Finding the pressure that gives WSe2 (rutile) a chosen shortest interatomic distance

For WSe2 (rutile), I searched for the pressure that gives a shortest interatomic distance of 2.472 Å within 0.006 Å, using calculations with PBEsol in the unnamed plane-wave code. Only 0, 2.1, 4.5 and 30 GPa could be used as settings in my runs.

For a starting point I chose 4.5 GPa. This gave 2.443 Å. The value so far was too low. Since pressure usually brings the atoms closer together, I moved to 2.1 GPa, which gave 2.460 Å. A straight line through the last two runs reaches the target at about 0.4 GPa. The nearest setting I could use was 0 GPa, and it gave 2.476 Å. The result is within the tolerance, which ended the search after three runs.

The table below lists all of my runs in the order I made them.

```
pressure (GPa)  shortest distance (Å)
4.5                             2.443
2.1                             2.460
0                               2.476
```